The task is to find, among 11 crystals of space group Pm, one whose minimum direct gap is 0.76 eV, within 0.03 eV. I calculate candidates one by one with r2SCAN in GPAW 26.7.0. These values use structures that I first relax with rev-vdW-DF2.

Each candidate's mean atomic mass, already known beforehand, is in the table below.

<table>
<tr><th>candidate</th><th>mean atomic mass (u)</th></tr>
<tr><td>Pb4Te2SeS</td><td>149</td></tr>
<tr><td>Sn4SeS3</td><td>81</td></tr>
<tr><td>WMoTe2Se2</td><td>115</td></tr>
<tr><td>Ge8Te2Se5S</td><td>79</td></tr>
<tr><td>Ge4SeS3</td><td>58</td></tr>
<tr><td>Ge3SnTe2Se2</td><td>94</td></tr>
<tr><td>Mg2CdSnO4</td><td>43</td></tr>
<tr><td>Pb8Te2Se5S</td><td>146</td></tr>
<tr><td>Ge3SnTeSe3</td><td>88</td></tr>
<tr><td>WMo3O12</td><td>41</td></tr>
<tr><td>Sn4Se3S</td><td>93</td></tr>
</table>

Earlier results for crystals of space group Pm show that those with a higher mean atomic mass mostly have a smaller minimum direct gap, and I use that to guide the choice.

The first candidate is Mg2CdSnO4, with a minimum direct gap of 1.09 eV. The value is too high. Next is Ge4SeS3, with a higher mean atomic mass of 58 u, and it gives 1.35 eV. Against the rule of thumb, Ge4SeS3 takes me further from the target. Clearly more than the mean atomic mass matters. Since the result lies above the target, I pick Ge3SnTe2Se2, whose mean atomic mass is higher at 94 u. It gives 0.75 eV. This lies within the tolerance, so the search ends with this crystal after three runs.